## Which biaxial strain in the (100) plane gives TaNb2VO8 (P2/m) the wanted volume per atom

At which biaxial strain in the (100) plane does the volume per atom of TaNb2VO8 (P2/m) reach 11.71 Å³, within 0.01 Å³? We answer this with PBE calculations in Quantum ESPRESSO. The calculations can be set up for the following settings and no others: -1.5, -1, -0.5 and 0 %.

The first run, at -0.5 %, gives 11.66 Å³.

It is known that stretching a crystal usually gives it more volume. The value so far is too low, so the next run uses 0 %, with a result of 11.71 Å³. The value is close enough to the target, so the search ends after two runs.